### The strain along [0001] under uniaxial stress needed for a given transverse strain of TiS (NiAs type)

To find the strain along [0001] under uniaxial stress at which TiS (NiAs type) has a transverse strain of −0.532 % within 0.050 %, runs at several settings are calculated with PBEsol in VASP. Calculations are available only at -1.6, -0.8, +0.8 and +1.6 %.

The search begins at +0.8 %, which gives −0.264 %. The value found up to this point is too high. A crystal that is stretched in one direction usually shrinks across it, so the search moves to +1.6 %, where the result is −0.514 %. Since the value is now within the tolerance, no further runs are needed. The search took two runs in all.